Here the search runs over 11 crystals that contain magnesium, seeking a mean nearest-neighbour distance of 2.921 Å within 0.030 Å. We compute one candidate at a time, with PET-OMAD-S+D3(BJ) in UPET. We already have the mean atomic mass for all candidates. These values are listed here.

```
candidate   structure  mean atomic mass (u)
MgHfS3           P4mm                  59.8
Mg4Se3S         Pm-3m                  45.8
MgZnSe2        P6_3mc                  61.9
Mg4Si3SnN8       P3m1                  25.8
Mg2ZnCdS4        P3m1                  44.3
MgS          P4_2/mnm                  28.2
MgSnN2            R3m                  42.8
MgSiN2            R3m                  20.1
MgO         rock salt                  20.2
MgTe        rock salt                  76.0
MgGaInO4          R3m                  39.0
```

The choice is guided by what earlier results show for crystals that contain magnesium, namely that a higher mean atomic mass mostly comes with a larger mean nearest-neighbour distance.

Our first choice is MgSiN2. Its mean nearest-neighbour distance is 1.778 Å.

To bring the value up, we pick MgTe, whose mean atomic mass of 76.0 u is higher. This yields 2.904 Å.

For MgTe we obtain 2.904 Å, close enough to 2.921 Å, and the search ends after two runs.